The question is at which pressure the volume per atom of NbTe2 (C2/m) reaches 25.7 Å³, within 0.1 Å³. Calculations with r2SCAN+rVV10 in the unnamed plane-wave code answer it. Runs are possible only at the following settings: 0, 0.3, 0.7 and 1.5 GPa.

Run 1: 0.7 GPa. Result: 26.2 Å³. The last result was too high. It follows from physics that pressure lowers the volume per atom. The search accordingly proceeds to 1.5 GPa. The run gives 25.7 Å³. The tolerance is met. The search concludes with two runs in total.